At what pressure does the band gap of CO2 (Pa-3) reach 9.20 eV, within 0.03 eV? Calculations with TASK in VASP answer this. Each crystal structure was first relaxed with HSE06+D3, then used in these calculations. Only a limited set of settings is available. It consists of 0, 1.5, 3 and 6 GPa.

The first run, at 0 GPa, gives 9.75 eV. At the end of the range, the first run gave a value that is too high. That leaves settings on one side only. Next is 3 GPa, which gives 9.41 eV. Draw a straight line through the last two results. It hits the target at about 4.9 GPa. We run the nearest setting, 6 GPa, and get 9.20 eV. This is within the tolerance. The search ends.